Finding the biaxial strain in the (001) plane that gives LuAu (CsCl type) the right volume per atom

Calculations with WC in GPAW 26.7.0 are used to track down the biaxial strain in the (001) plane at which the volume per atom of LuAu (CsCl type) comes to 21.670 Å³, allowing a margin of 0.030 Å³. Because runs can only be performed at 0, +1, +2 and +3 %, the question comes down to choosing among these settings.

A first calculation at 0 % yields 21.114 Å³. So far the result is too low. Physics offers a guide here: stretching a crystal usually gives it more volume. Following that hint, the next run uses +2 % and yields 21.408 Å³. A linear estimate from the last two runs points to roughly +3.8 %, so the next run uses the nearest available setting, +3 %, and yields 21.666 Å³. That falls inside the tolerance, which brings the search to a close.